Looking through strontium vacancies for the target defect formation energy

We search 11 strontium vacancies for one with a defect formation energy of 5.5 eV, give or take 0.2 eV, running MACE-MPA-0 in MACE 0.3.16 for one candidate at a time.

Earlier calculations supply the outward shift of the neighbours of the candidates. They appear in the following table.

| candidate | crystal structure | defect | mean outward shift of neighbours (Å) |
|---|---|---|---|
| SrNi2Ge | P6_3/mmc | Sr vacancy, cell of 31 atoms | -0.01 |
| BaSr2O3 | P-3m1 | Sr vacancy, cell of 23 atoms | 0.24 |
| Sr2Cd5Pt5 | Amm2 | Sr vacancy, cell of 35 atoms | -0.08 |
| SrAg2 | Imma | Sr vacancy, cell of 23 atoms | -0.03 |
| Sr2ZrTiO6 | I4/m | Sr vacancy, cell of 29 atoms | 0.07 |
| SrPtGe3 | I4mm | Sr vacancy, cell of 24 atoms | -0.03 |
| Sr2TiNbO6 | I4/m | Sr vacancy, cell of 29 atoms | 0.05 |
| NaSrAs | P-62m | Sr vacancy, cell of 26 atoms | -0.02 |
| Sr2TiO4 | Immm | Sr vacancy, −0.75% biaxial strain in the (100) plane, cell of 34 atoms | 0.13 |
| Sr2SeS | P4/nmm | Sr vacancy (next to 1 S and 5 Se), cell of 31 atoms | 0.06 |
| SrAuSi3 | I4mm | Sr vacancy, cell of 24 atoms | -0.02 |

Within strontium vacancies, earlier results show that a larger outward shift of the neighbours mostly means a higher defect formation energy. The search relies on this rule for these crystals only.

Starting candidate the Sr vacancy in Sr2ZrTiO6. Result: 8.0 eV.

Too high. We pick the Sr vacancy in SrAg2 with a smaller outward shift of the neighbours of -0.03 Å and obtain 1.4 eV.

Linear estimate: an outward shift of the neighbours of about 0.03 Å. Nearest remaining candidate: the Sr vacancy in Sr2TiNbO6 (0.05 Å). Result: 2.8 eV.

That is too low, so we move to a crystal with a larger outward shift of the neighbours: the Sr vacancy in Sr2SeS, at 0.06 Å. It gives 5.5 eV.

That matches 5.5 eV, and the search ends with this crystal after four runs.